Lattice parameter c of NbAs (I4_1md) as a function of share of Nb replaced by Zr

At what share of Nb replaced by Zr is the lattice parameter c of NbAs (I4_1md) equal to 11.990 Å, within 0.010 Å? PBE calculations in VASP give the answer. The search is limited to 0, 5.56, 10 and 25 %, as runs at other settings are not possible.

Starting at 5.56 % gives 11.811 Å.

The result is too low, and a single run cannot tell which way to move. At 25 % it is 11.991 Å.

This meets the target of 11.990 Å within the tolerance, and the search ends after two runs.

Interpolation puts the exact value of 11.990 Å at about 24.89 %.